There are 12 crystals that contain tin to choose from, and the aim is an effective hole mass of 0.281 mₑ, within 0.040 mₑ. Each candidate's effective hole mass is computed separately at the r2SCAN level in VASP 6.6.1. The crystal structures had previously been relaxed with rev-vdW-DF2.

Earlier calculations give the minimum direct gap of each candidate, as listed in the table below.

```
candidate    structure  minimum direct gap (eV)
PbSnS2             R3m                     1.30
MgGe2SnO4         I4mm                     1.69
Ba3SnI8           P3m1                     2.27
Ge2SnTeSe2        P3m1                     0.45
Ge3SnO4             Pm                     1.91
GeSnBi2Te5         R3m                     0.40
Sn2H2O            C2/m                     0.59
SnPbO2          Cmc2_1                     2.01
Ge3SnS4             Pm                     1.39
Sn2Pb2Te3Se         Pm                     0.68
ZnSnS2             R3m                     1.48
Sn3Se5S           P3m1                     1.08
```

Earlier results for crystals that contain tin show that those with a larger minimum direct gap mostly have a larger effective hole mass, and this guides the choice of candidate.

First in line is MgGe2SnO4, with a calculated effective hole mass of 0.874 mₑ. This is too high, so a crystal with a smaller minimum direct gap is taken next: Sn3Se5S, whose minimum direct gap is 1.08 eV. It gives 0.657 mₑ. Being too high, the result points towards a smaller minimum direct gap. The choice falls on Sn2H2O (0.59 eV), which gives 0.300 mₑ. The target of 0.281 mₑ is matched to within the tolerance, and the search among the crystals stops here.